The question is which of 11 crystals of three elements reaches an effective electron mass of 0.258 mₑ, within 0.030 mₑ. We answer it by calculating one candidate after the other with PBEsol in CP2K. The atomic positions and cell shapes come from an earlier relaxation with PBE. Earlier calculations have already provided the band gap for all candidates. They are collected in the following table.

<table>
<tr><th>candidate</th><th>band gap (eV)</th></tr>
<tr><td>Al2AsP (C2)</td><td>1.37</td></tr>
<tr><td>Si2GeO6 (C2)</td><td>4.45</td></tr>
<tr><td>Al2AsP (P2_13)</td><td>0.64</td></tr>
<tr><td>Zn4PbS5 (I-4m2)</td><td>1.12</td></tr>
<tr><td>CdSnO3 (C2/m)</td><td>0.58</td></tr>
<tr><td>Ta2ZnO6 (P4_2/mnm)</td><td>2.72</td></tr>
<tr><td>Si7GeC8 (R3m)</td><td>1.32</td></tr>
<tr><td>Sc3In2N5 (R-3m)</td><td>1.13</td></tr>
<tr><td>Cd6Te5Se (P31m)</td><td>0.38</td></tr>
<tr><td>TiSiO4 (Pmn2_1)</td><td>1.57</td></tr>
<tr><td>TaAl3O7 (Cmmm)</td><td>1.26</td></tr>
</table>

For crystals of three elements, earlier results suggest that band gap and effective electron mass mostly rise together. A candidate with a larger band gap is therefore likely to have a larger effective electron mass, and we choose accordingly.

The search opens with Zn4PbS5. Its effective electron mass is 0.638 mₑ.

The value lies above the target. Moving to a smaller band gap, we calculate Cd6Te5Se, whose band gap is 0.38 eV, and get 0.040 mₑ.

By a straight-line estimate, we want a band gap of about 0.65 eV. The remaining candidate closest to this is Al2AsP (P2_13), at 0.64 eV, and it gives 0.088 mₑ.

After three runs, the search ends without a match. Taken together, the results so far and the rule that guided the search place the wanted crystal at a band gap between 0.64 eV and 1.12 eV, yet none of the untried candidates falls in that range. The closest result was that of Al2AsP (P2_13), at 0.088 mₑ.